We wish to determine the strain along [010] under uniaxial stress that brings the uniaxial stress of CuAg2Sn (Pm) to -1.3 GPa, to within 0.1 GPa. The calculations are made in VASP 6.6.1 with PBE. The calculations can be carried out only at the following settings: -1.6, -0.8, +0.8 and +1.6 %.

To begin with, we try -0.8 %, and the result is -0.6 GPa. The value so far is too high. We know that more stretching needs more tensile stress, so the next setting to try is -1.6 %. It gives -1.3 GPa. The result meets the target of -1.3 GPa within the tolerance, and no further runs are needed.